To identify which of 15 films with (11-20) faces has an electron affinity of 4.139 eV within 0.100 eV, we compute the electron affinity of individual candidates sequentially with HSEsol in VASP 6.6.1. All calculations were performed on structures previously relaxed at the PBEsol level.

Previously calculated values of the band gap are available for all candidates and are reported in the table that follows.

```
candidate	crystal structure	film	band gap (eV)
MgZn2S3(11-20)	R3m	7.7 Å	3.98
Cd3Ge5Pb2N10(11-20)	–	8 Å, Pb at the surface	1.43
KBrO3(11-20)	R3m	8.9 Å	5.67
LuCuIN(11-20)	P3m1	7.4 Å	2.38
AlGaInAs3(11-20)	P3m1	6.2 Å	0.87
Cd3TeSe2(11-20)	P3m1	4.4 Å	2.73
CdHgTeSe(11-20)	R3m	8.9 Å	1.68
YSc2Cu3O6(11-20)	–	10 Å, Y at the surface	2.89
Al2SbP(11-20)	P3m1	4.1 Å	2.35
ScCuS2(11-20)	P3m1	7.4 Å	2.45
GaInBP3(11-20)	P3m1	5.6 Å	0.58
GaAlSb2(11-20)	R3m	8.7 Å	1.18
Ga2AsP(11-20)	R3m	7.8 Å	1.68
CdO(11-20)	wurtzite	5.4 Å	2.06
AlIn2AsP2(11-20)	P3m1	4.1 Å	2.50
```

The choice of the next candidate is informed by earlier results for films with (11-20) faces, in which the electron affinity tends to be smaller where the band gap is larger.

The search starts with AlIn2AsP2(11-20), which gives 3.468 eV. With the result too low, CdHgTeSe(11-20) is selected for its smaller band gap (1.68 eV). Its calculated value is 4.107 eV. Its result meets the target of 4.139 eV, so this is the crystal that was looked for.